Calculations with G0W0@PBE in VASP are made one candidate at a time to find which of 10 crystals that contain sulfur has a minimum direct gap of 2.924 eV, within 0.040 eV. The crystal structures had been relaxed beforehand with PBEsol.

The candidates and their known mean atomic mass are as follows.

<table>
<tr><th>candidate</th><th>structure</th><th>mean atomic mass (u)</th></tr>
<tr><td>AuCSN</td><td>P6_3mc</td><td>63.8</td></tr>
<tr><td>ZnS</td><td>P6_422</td><td>48.7</td></tr>
<tr><td>CuCSN</td><td>P6_3mc</td><td>30.4</td></tr>
<tr><td>Al2In2SeS3</td><td>Pm</td><td>57.3</td></tr>
<tr><td>Al4SeS3</td><td>Pm</td><td>35.4</td></tr>
<tr><td>Zn2SeS</td><td>P3m1</td><td>60.4</td></tr>
<tr><td>MgPbSeS</td><td>R3m</td><td>85.6</td></tr>
<tr><td>Ga4SeS3</td><td>Pm</td><td>56.8</td></tr>
<tr><td>In4SeS3</td><td>Pm</td><td>79.3</td></tr>
<tr><td>MgZnCd2S4</td><td>P3m1</td><td>55.3</td></tr>
</table>

The choice of candidates follows a trend seen in earlier results for crystals that contain sulfur, where a higher mean atomic mass mostly goes with a smaller minimum direct gap. The first candidate is ZnS, with a calculated minimum direct gap of 2.800 eV. This is below the target, so the next candidate has a lower mean atomic mass: Al4SeS3, with a mean atomic mass of 35.4 u. It gives 2.903 eV. This lies inside the tolerance, which identifies this crystal as the one sought.